**Screening crystals of two elements for a chosen elastic constant C13**

We seek a crystal among 12 crystals of two elements with an elastic constant C13 of 31.3 GPa, within 5.0 GPa. The elastic constant C13 is computed for one candidate at a time. The calculations use MACE-MPA-0+D3(BJ) in MACE.

The table gives the volume per atom for each candidate. These values come from earlier calculations.

| candidate | structure | volume per atom (Å³) |
|---|---|---|
| SnS2 | CdI2 type | 22.198 |
| AlO | I4/mmm | 12.345 |
| GaTe | P6_3mc | 29.122 |
| Sn3N4 | P6_3/m | 16.784 |
| WSe2 | R3m | 20.381 |
| InP | wurtzite | 25.886 |
| HgI2 | P4_2/nmc | 40.509 |
| GeO2 | P3_121 | 13.772 |
| NbN | I4_1md | 10.787 |
| ZnSe | wurtzite | 22.920 |
| BN | wurtzite | 5.770 |
| InTe | P6_3/mmc | 35.297 |

The choice rests on earlier results for crystals of two elements. There, a larger volume per atom mostly comes with a lower elastic constant C13.

We start with WSe2. The result is 20.0 GPa. The value falls short of the target. We pick a smaller volume per atom. GeO2 has 13.772 Å³ and yields 29.8 GPa. This crystal is the one we were looking for. The search ends.